# Searching crystals of three elements for a target maximum zone-centre phonon frequency without LO shift

Here the question is which of 10 crystals of three elements gives a maximum zone-centre phonon frequency without LO shift of 725.9 cm⁻¹. A deviation of 20.0 cm⁻¹ is allowed. The maximum zone-centre phonon frequency without LO shift is calculated candidate by candidate, using MACE-MPA-0 in MACE. We start from known values. Earlier calculations give the mean nearest-neighbour distance of all candidates, listed here.

\begin{tabular}{lrr}
\hline
candidate & structure & mean nearest-neighbour distance (Å) \\
\hline
BaMoSb2 & I4/mmm & 3.0138 \\
Nb2RuN3 & P-3m1 & 2.1812 \\
CoNi2Pd & R3m & 2.5098 \\
TaCrP2 & P3m1 & 2.3127 \\
Fe3Ni8Rh & C2/m & 2.5067 \\
TiAlNi4 & F-43m & 2.4885 \\
Sc3NO3 & R-3m & 2.0699 \\
Ge4Te3Se & P4/mmm & 2.9177 \\
SrCeH6 & R-3m & 2.1553 \\
GaPbO2 & P6\_3/mmc & 1.9818 \\
\hline
\end{tabular}

Among crystals of three elements, a larger mean nearest-neighbour distance mostly goes with a lower maximum zone-centre phonon frequency without LO shift. Earlier results show this. We use it to pick the next candidate.

First comes TiAlNi4. Its result is 374.1 cm⁻¹. This lies below the target. A smaller mean nearest-neighbour distance should help. Sc3NO3 is taken next, with a mean nearest-neighbour distance of 2.0699 Å. The result is 651.9 cm⁻¹. That is too low. So the next crystal should have a smaller mean nearest-neighbour distance. The choice is GaPbO2, with a mean nearest-neighbour distance of 1.9818 Å. It gives 736.8 cm⁻¹. This crystal meets the target of 725.9 cm⁻¹. The search is complete.